The shear strain between [110] and [001] giving FeNiPt2 (P4/mmm) a mean nearest-neighbour distance of 2.63 Å (within 0.01 Å) is sought. Each run uses MACE-MPA-0 in MACE 0.3.16. Runs are available only at 0, +2.25, +4.5 and +6.75 %.

At 0 %: 2.67 Å. Result of the first run is above the target. That run already sat at the limit of the range, so the search can only move one way. +2.25 % gives 2.65 Å. From a linear fit to the last two runs, target near +4.5 %. Closest setting +4.5 % gives 2.63 Å. That meets the tolerance. No further runs needed.